# Searching crystals that contain indium for a chosen band gap

To find a band gap of 0.883 eV, within 0.070 eV, among 11 crystals that contain indium, we evaluate the candidates one at a time with optB88-vdW in SIESTA 5.4.2. We take the geometries from an earlier relaxation with PBE.

The known mean atomic mass of the candidates is collected in the following table.

```
candidate	structure	mean atomic mass (u)
Sc4InN5	C2/m	36.5
Ga3InAs4	R3m	78.0
Al5In2BN8	P3m1	30.5
Ga3InSb4	R3m	101.4
Ga3InP4	R3m	56.0
In2AsP	I-42d	83.9
Ga3InO6	R3	42.0
ScGaIn2O6	R3	44.0
GaInAs2	P3m1	83.6
In5Sn	R32	115.5
AlIn5P6	Pm	65.6
```

Among crystals that contain indium, a higher mean atomic mass mostly goes with a smaller band gap, as earlier results show. The search uses this to pick candidates. First in line is ScGaIn2O6, with a calculated band gap of 2.193 eV. Since the value is too high, the search moves to In2AsP, whose mean atomic mass is higher at 83.9 u. Its result is 0.000 eV. From the last two results, a linear estimate places the target at a mean atomic mass of about 67.8 u. We choose AlIn5P6, whose mean atomic mass of 65.6 u is nearest, and obtain 0.830 eV. The search therefore ends with this crystal, after three runs.